Which of 11 crystals of space group P-4m2 that contain fluorine has an elastic constant C13 of 172.1 GPa, within 4.0 GPa? We calculate the elastic constant C13 for one candidate at a time, with PET-MAD-S 1.6 in UPET 0.3.1. Here is the mean nearest-neighbour distance of each candidate, as known from earlier calculations.

| candidate | mean nearest-neighbour distance (Å) |
|---|---|
| Y3Ge2F | 2.6184 |
| LuNbN2F2 | 2.0694 |
| Ca2CdSe2F2 | 2.4817 |
| Co2NF | 1.8484 |
| Al3Cu3N2F6 | 1.9387 |
| Cu2NF | 1.9343 |
| Ni2NF | 1.8702 |
| ZrHfN2F2 | 2.2269 |
| Y3Si2F | 2.6101 |
| Y3SiGeF | 2.6136 |
| Ba2CdSe2F2 | 2.6626 |

We draw on earlier results for crystals of space group P-4m2 that contain fluorine. In these, a larger mean nearest-neighbour distance mostly means a lower elastic constant C13. That steers the choice.

The search begins with Ba2CdSe2F2, at an elastic constant C13 of 35.1 GPa. The result lies below the target. The next candidate needs a smaller mean nearest-neighbour distance. We take Co2NF (1.8484 Å) and get 173.0 GPa. So this crystal is the one we want. The search ends.